To find out at which strain along [001] under uniaxial stress the volume per atom of SnSeS (P2/m) equals 25.181 Å³ within 0.010 Å³, a series of PBE+D3 runs was made in GPAW. We only have calculations at 0, +1, +2 and +3 %, so those are the settings to choose from.

We start at +3 %, which gives 25.270 Å³.

The value so far is too high. Since stretching a crystal usually gives it more volume, the next setting to try is +2 %, which gives 25.178 Å³.

That counts as a match for the target, and the search ends here after two runs.